### Determination of the share of I replaced by Br required for a target ionisation energy in GeI2 (single layer)

The share of I replaced by Br at which the ionisation energy of GeI2 (single layer) reaches 5.642 eV, within 0.030 eV, was determined from PBE calculations performed with GPAW. The structures used here were obtained from a preceding relaxation with PBEsol. No runs are possible at settings other than 0, 50, 75 and 100 %.

The first calculation, performed at 75 %, yielded 5.850 eV. The value was too high. To establish the direction of the change, a further run was carried out at 50 %, which gave 5.654 eV. The target of 5.642 eV is thus met within the tolerance, and the search was concluded after two runs.